### Selecting a crystal by density of states near the Fermi level from crystals of space group Amm2 that contain oxygen

This search looks for a crystal with a density of states near the Fermi level of 0.12 states/eV per atom, within 0.01 states/eV per atom, among 11 crystals of space group Amm2 that contain oxygen. Each candidate in turn gets an r2SCAN calculation in VASP. Before these calculations, we relax all crystal structures with PBEsol.

The table below lists the known mean atomic mass for every candidate.

| candidate | mean atomic mass (u) |
|---|---|
| IrWO5 | 65 |
| BaSrRu2O6 | 52 |
| RuWO5 | 52 |
| TiNbPb2O6 | 65 |
| WGeO5 | 48 |
| TiWO5 | 45 |
| TaWO5 | 64 |
| NbMoO5 | 38 |
| BaSrTa2O6 | 68 |
| IrMoO5 | 53 |
| Sr2ZrRuO6 | 46 |

The search draws on earlier results for crystals of space group Amm2 that contain oxygen, which show that a higher mean atomic mass mostly comes with a higher density of states near the Fermi level.

1. The search begins with TaWO5. Its density of states near the Fermi level comes out at 0.41 states/eV per atom.
2. This is too high, so the next candidate has a lower mean atomic mass: TiWO5, at 45 u. It gives 0.07 states/eV per atom.
3. We next calculate WGeO5, whose mean atomic mass of 48 u lies nearest to the estimate of about 48 u from a straight line through the last two results. It gives 0.12 states/eV per atom.

This crystal is the one the search looks for, so the search ends here.